### On the choice of biaxial strain in the (010) plane that gives AlGa6InN8 (Pm) a desired mean nearest-neighbour distance

This section follows a search for the biaxial strain in the (010) plane that gives AlGa6InN8 (Pm) a mean nearest-neighbour distance of 1.948 Å, within 0.001 Å, the mean nearest-neighbour distance being calculated with r2SCAN in the unnamed code. It should be kept in mind that the available settings are restricted to -1, -0.5, 0, +0.5 and +1 %, and no calculation can be performed between or beyond them.

We begin at 0 %, where the calculation gives 1.940 Å. It is known that stretching a crystal usually moves its atoms apart. With the current value too low, this fixes the side on which the search must continue, and the run with +1 % returned 1.948 Å. The result falls within the tolerance of the target, and the search is complete after two runs.